Our aim was to locate the strain along [100] under uniaxial stress at which GaInCu2O4 (P2/m) has a density of 6.565 g/cm³, allowing a deviation of 0.006 g/cm³, and we did this through a series of LDA calculations in VASP 6.6.1. Our runs are restricted to -3, -2, -1 and 0 %, which means any answer must come from among these points.

The first run, at 0 %, gave 6.548 g/cm³. The value obtained so far was too low, and since stretching a crystal usually lowers its density, the search moved to −2 %, which gave 6.610 g/cm³.

A linear estimate from the latest two points places the target at roughly −0.5 %, and the run at the nearest setting, −1 %, returned 6.579 g/cm³. The search ended without a setting that meets the tolerance. The target of 6.565 g/cm³ lies between the results for the neighbouring settings −1 % and 0 %, but neither comes close enough, and the nearer of the two is −1 % with 6.579 g/cm³. A straight line between the two results reaches the target at about −0.5 %.